The task is to find which of 16 crystals that contain magnesium has a phonon-limited resistivity at 300 K of 21 μΩ cm, to within 1 μΩ cm. The phonon-limited resistivity at 300 K is calculated for one candidate at a time with PBEsol in the unnamed plane-wave code. The table below lists the Drude plasma energy of every candidate, as obtained in earlier calculations.

| candidate | structure | Drude plasma energy (eV) |
|---|---|---|
| LiMg | CsCl type | 7.0 |
| Mg2Ni3B | R-3m | 4.0 |
| BaMgGa3 | I-4m2 | 4.0 |
| Y3MgO | Pm-3m | 3.4 |
| MgNiSb | half-Heusler | 5.9 |
| MgB2 | P6/mmm | 7.1 |
| Mg2Cd | antifluorite | 7.2 |
| MgNbPt2 | P4/mmm | 5.5 |
| MgSc3O | Pm-3m | 2.9 |
| BaMgIn3 | I-4m2 | 3.9 |
| MgRh | CsCl type | 7.0 |
| LaMg2Ge2 | P-3m1 | 4.2 |
| MgAuSn | half-Heusler | 6.6 |
| Sr3MgO | Pm-3m | 2.9 |
| Lu3MgO | Pm-3m | 3.4 |
| Ca3MgO | Pm-3m | 3.6 |

Past results for crystals that contain magnesium suggest that a higher Drude plasma energy mostly means a lower phonon-limited resistivity at 300 K, and this is used to guide the search.

The first calculation, for MgRh, yields 5 μΩ cm.

Next comes LaMg2Ge2, chosen for its lower Drude plasma energy of 4.2 eV because the last result was too low, and it yields 21 μΩ cm.

This crystal fits the target, and the search stops here.